Among 14 crystals that contain sulfur, which reaches a density of 3.68 g/cm³ to within 0.20 g/cm³? Calculations with VASP 6.6.1 at the PBE level, one crystal at a time, decide it.

Candidates and their mean atomic mass, known beforehand:

```
candidate,structure,mean atomic mass (u)
K2S,antifluorite,37
Na2Bi2SO3,Imm2,68
Sr2TiNbS6,P4/mmm,51
Ba2Hf2SO5,Pmmm,74
BaPbSO,R3m,98
HfSnS4,P-4m2,71
Ta3SnS6,P6_3/mcm,85
PbSnS3,R3m,84
Cd7Te2Se2S3,Imm2,93
GeSnSb4S8,P1,67
TaNbS5,Cmcm,62
LiBS2,R3m,20
FeSbAsS,P4/nmm,71
CsLuS2,R-3m,93
```

Earlier results show that, for crystals that contain sulfur, the density is mostly higher when the mean atomic mass is higher. This guides which candidate comes next. First up is Ta3SnS6: 6.60 g/cm³. Above the target, hence Sr2TiNbS6 next, whose mean atomic mass of 51 u is lower. Result: 3.77 g/cm³. The target, 3.68 g/cm³, is met within tolerance, so the search ends with this crystal after two runs.